Which biaxial strain in the (001) plane gives the wanted in-plane stress for V6PdPt (Pm-3)

At which biaxial strain in the (001) plane does the in-plane stress of V6PdPt (Pm-3) equal -7.18 GPa, within 0.70 GPa? Calculations with PBEsol in VASP 6.6.1 settle it. Only -1.5, -0.75, +0.75 and +1.5 % can be used. Other settings are not available for runs.

The search starts at +1.5 %. The result is 6.33 GPa. The value so far is too high. It is known that more stretching needs more tensile stress. The next setting is therefore +0.75 %. It gives 3.27 GPa. The last two runs suggest, on a straight line, a setting of about -1.81 %. The nearest available one is -1.5 %. At -1.5 %, the value is -7.19 GPa. The target is met. The search ends here, after three runs.